The target is a density of 5.782 g/cm³ for BaSrZr2O6 (Amm2), within 0.020 g/cm³. I varied the biaxial strain in the (100) plane and calculated each setting with SevenNet-0+D3(BJ) in SevenNet. Any run would have to use one of -2, -1, 0, +1 and +2 %.

I started at 0 %. That gives 5.621 g/cm³.

Right now the value is too low. Since stretching a crystal usually lowers its density, I moved to -2 %. The value there is 5.787 g/cm³.

That is close enough to the target of 5.782 g/cm³, and I stopped there.

For exactly 5.782 g/cm³, interpolation between the runs gives about -1.94 %.